This search covers 11 crystals of space group Immm. The aim is a maximum lasting d-shell moment of 1.13 μB, within 0.07 μB, calculated with PBEsol+DMFT in w2dynamics 1.1.5 on the bands of Quantum ESPRESSO 7.5, one crystal after another. Before these calculations, another method, r2SCAN, relaxes the crystal structures. The calculations assume a paramagnet at 600 K. Below, the table gives each candidate with its maximum instantaneous d-shell moment from earlier calculations.

```
candidate,max. instantaneous moment of a d shell (μB)
BaSrCu6O8,0.91
BaSrNi6O8,1.88
Sr2CuSO2,0.50
Ga2Co3Ge2,1.37
Rh2Ru,1.63
Sr2FeO3,3.86
Ir3RuO8,1.43
Sr2CuO3,0.76
V3GeS8,1.99
NiRh2,1.30
Sr2CuS2O,0.41
```

For crystals of space group Immm, earlier results link a larger maximum instantaneous d-shell moment to a larger maximum lasting d-shell moment in most cases. That guides which candidate comes next. We begin the search at Ga2Co3Ge2, which yields 0.21 μB. That is too low, so we move to a crystal with a larger maximum instantaneous d-shell moment: V3GeS8, at 1.99 μB. It gives 1.09 μB. This crystal is the one the search looks for, so it stops here.